Using PBEsol in GPAW 26.7.0, we searched for the pressure at which the mean nearest-neighbour distance of Ge9Sn (Imm2) came to 2.4261 Å, within 0.0040 Å. Runs were possible only at the settings 0, 2, 4 and 6 GPa, so the calculations were limited to these values.

A first run was made at 0 GPa. It gave 2.4772 Å. At this point the value was too high. From physics, pressure usually brings the atoms closer together. Following this, 2 GPa was run next and gave 2.4537 Å.

From a straight line through the two most recent runs, the target lay at about 4.3 GPa. The next run was made at 4 GPa, the nearest available setting, and gave 2.4331 Å. The last step had gone in the right direction but not far enough, so the next run was at 6 GPa, further on. This gave 2.4148 Å. The search ended without a suitable setting. The target of 2.4261 Å lay between the results for 4 GPa and 6 GPa, which are neighbouring settings, but neither result was within the tolerance. The closer one was 4 GPa, with 2.4331 Å, and a straight line between the two results reached the target at about 4.8 GPa.